Which of the crystals of three elements reaches a target transverse speed of sound

The target is a transverse speed of sound of 1.805 km/s, with a tolerance of 0.090 km/s. We compute candidates from 10 crystals of three elements one after the other, using SevenNet-l3i5 in SevenNet. Earlier calculations give the volume per atom for every candidate, as the following table shows.

\begin{tabular}{lr}
\hline
candidate & volume per atom (Å³) \\
\hline
Y6AlN7 (C2/m) & 14.10 \\
CoNiCu (I4mm) & 11.14 \\
ThTeO (P4/nmm) & 22.02 \\
InNi3Sn2 (P6/mmm) & 17.56 \\
Co3Ni2Ru (P-3m1) & 11.45 \\
Pb4SeS3 (P2/c) & 27.85 \\
ZnSiO3 (Cm) & 10.76 \\
LaNi2Pt3 (Cmmm) & 17.32 \\
Ti4CrN5 (I4/m) & 9.48 \\
FeSiGe (I4/mmm) & 13.34 \\
\hline
\end{tabular}

Among crystals of three elements, a larger volume per atom has mostly gone together with a lower transverse speed of sound in earlier results, and the search makes use of this.

For ZnSiO3, the first candidate, we obtain a transverse speed of sound of 2.701 km/s. Since the result is too high, we go to a larger volume per atom: LaNi2Pt3, at 17.32 Å³, gives 2.054 km/s. A straight line through the last two results puts the target at a volume per atom of about 19.84 Å³. Among the remaining candidates ThTeO comes nearest (22.02 Å³), and it gives 1.937 km/s. Drawing a straight line through the last two results, we expect the target at a volume per atom of about 27.32 Å³. The nearest candidate left is Pb4SeS3 (27.85 Å³), which yields 1.773 km/s. The calculation for Pb4SeS3 gives 1.773 km/s, which lies within the tolerance. The search ends after four runs.